At what strain along [100] under uniaxial stress does GeSn3 (C2/m) reach a mean nearest-neighbour distance of 2.7952 Å, within 0.0020 Å? Calculations with PBEsol in VASP 6.6.1 can answer that, as follows. The set of settings is fixed at -1.5, -0.75, 0, +0.75 and +1.5 %, and runs outside that set are not possible.

The first run, at 0 %, gives 2.8045 Å. The value so far is too high. Since stretching a crystal usually moves its atoms apart, the next setting to try is −0.75 %, which gives 2.7962 Å. That is within tolerance of the target, so the search stops here.